## Setting the share of Sb replaced by Bi to get the target lattice parameter a for InSb (zinc blende)

To see where the lattice parameter a of InSb (zinc blende) comes to 6.6217 Å within 0.0100 Å, I varied the share of Sb replaced by Bi and calculated each case with PET-OMAD-S in UPET. Of all the settings, only 0, 25, 50, 75 and 100 % are open to me for runs.

My first run, at 25 %, gave 6.5610 Å. This was too low. To see which way the value moves, I ran 75 % as well and got 6.6682 Å.

Following a straight line through the last two results, I expected the target near 53 %. So I tried 50 %, the nearest setting, and got 6.6174 Å. Close enough to the target, so I stopped here.